### A chosen ionisation energy for Cd2PI (P3m1), reached by varying the thickness of a film with (11-20) faces

The aim is to find the thickness of a film with (11-20) faces at which Cd2PI (P3m1) has an ionisation energy of 5.670 eV, to within 0.030 eV. The runs use PBEsol in VASP. Only a fixed set of settings can be run here: 4.3, 6.5, 8.7 and 10.9 Å.

At 8.7 Å, the result is 5.288 eV. The value is below the target. To see which way the setting acts, we try 6.5 Å and get 5.406 eV.

The direction is right but the step was too short. Going further, to 4.3 Å, gives 5.690 eV. Close enough to the target of 5.670 eV. The search ends after three runs.